**Sifting through crystals of space group I-42d that contain phosphorus for a given density**

The search here runs through 11 crystals of space group I-42d that contain phosphorus, looking for a density of 4.987 g/cm³ within 0.100 g/cm³. Each candidate is calculated in turn with PET-OMat-S, using UPET.

Known values of mean atomic mass for all candidates are collected below.

```
candidate,mean atomic mass (u)
GaAlP2,39.66
CuSiP2,38.39
MgSiP2,28.58
CdPbP2,95.39
MgGeP2,39.72
MgSnP2,51.24
MgPbP2,73.36
In2AsP,83.88
CaSiP2,32.53
GePbP2,85.44
NaPN2,20.49
```

For crystals of space group I-42d that contain phosphorus, earlier calculations suggest that the density is mostly higher when the mean atomic mass is higher. The choice of candidates follows that trend.

The search starts with CuSiP2, which gives 3.534 g/cm³.

Below the target, then. Next in line is MgPbP2, chosen for its higher mean atomic mass of 73.36 u, and it gives 4.485 g/cm³.

The last two points suggest, along a straight line, a mean atomic mass near 91.82 u. Among those left, CdPbP2 is closest at 95.39 u, and its result is 5.680 g/cm³.

By a linear estimate from the last two results, the target lies near a mean atomic mass of 82.61 u. The closest remaining candidate is In2AsP, at 83.88 u, which yields 4.976 g/cm³.

That matches the target of 4.987 g/cm³, so this crystal is the one sought.